# Screening crystals of space group R-3m that contain copper by their mean nearest-neighbour distance

We are looking for a crystal among 11 crystals of space group R-3m that contain copper whose mean nearest-neighbour distance is 2.6409 Å to within 0.0200 Å. The mean nearest-neighbour distance is calculated for one candidate after another, using MACE-MPA-0 in MACE.

To guide the search, we can use the mean atomic mass of each candidate, which is already known and given in the table.

```json
[
  {"candidate": "InCuSe2", "mean atomic mass (u)": 84.08},
  {"candidate": "LaCuO2", "mean atomic mass (u)": 58.61},
  {"candidate": "AlCu6Ir", "mean atomic mass (u)": 75.06},
  {"candidate": "Al2Cu3Ag3", "mean atomic mass (u)": 71.03},
  {"candidate": "TaCu", "mean atomic mass (u)": 122.25},
  {"candidate": "Mg2ZnCu3", "mean atomic mass (u)": 50.77},
  {"candidate": "Al2Cu3Rh3", "mean atomic mass (u)": 69.17},
  {"candidate": "NiCu4", "mean atomic mass (u)": 62.58},
  {"candidate": "RbKCu2O3", "mean atomic mass (u)": 42.81},
  {"candidate": "RbKInCuCl6", "mean atomic mass (u)": 51.56},
  {"candidate": "CuAg", "mean atomic mass (u)": 85.71}
]
```

Earlier results for crystals of space group R-3m that contain copper show that those with a higher mean atomic mass mostly have a larger mean nearest-neighbour distance. We used this to guide our choice of candidates.

We begin the search with RbKInCuCl6 and obtain a mean nearest-neighbour distance of 2.7496 Å.

That is too high. The next candidate should have a lower mean atomic mass, so we choose RbKCu2O3, with 42.81 u, and obtain 2.1683 Å.

A straight line through the last two results puts the target at a mean atomic mass of about 49.92 u. Of the candidates left, Mg2ZnCu3 comes nearest, with 50.77 u, and it gives 2.6491 Å.

This crystal fulfils the target of 2.6409 Å. It is the one we were looking for, found after three runs.